### Search over the biaxial strain in the (110) plane for a target mean nearest-neighbour distance of ScAl3 (Cu3Au type)

The aim is a mean nearest-neighbour distance of 2.8383 Å for ScAl3 (Cu3Au type), within 0.0060 Å. The biaxial strain in the (110) plane required is searched for with PET-OMAD-S in UPET. Calculations are available for -4.5, -3, -1.5 and 0 % only.

The search is started at 0 %, which gives 2.8784 Å.

The result is too high, and stretching a crystal usually moves its atoms apart. The next setting is therefore -3 %, for which 2.7920 Å is obtained.

A linear estimate from the last two runs places the target at about -1.4 %, so the nearest available setting, -1.5 %, is used. It gives 2.8352 Å.

With this, the tolerance is satisfied. In total, three runs were made.